We determine at what strain along [010] under uniaxial stress the uniaxial stress of Zn4TeSe2S (Cm) comes to 1.29 GPa within a tolerance of 0.20 GPa. The calculations are carried out with r2SCAN in VASP. Within the present set of calculations, the setting can take only the values -2.4, -1.2, +1.2 and +2.4 %, and values in between are not accessible.

Starting at -1.2 %, we obtain -1.00 GPa.

As the current result is too low and more stretching needs more tensile stress, the search continues on the side this indicates, with +2.4 %. That run gives 1.81 GPa.

Drawing a straight line through the two most recent results, we estimate that the target is reached near +1.7 %. We therefore run at +1.2 %, the closest available setting, and obtain 0.94 GPa.

No available setting meets the tolerance. The target of 1.29 GPa lies between the results for the neighbouring settings +1.2 % and +2.4 %, but neither comes close enough. The closer of the two is +1.2 %, with 0.94 GPa, and a straight line between the two results reaches the target at about +1.7 %.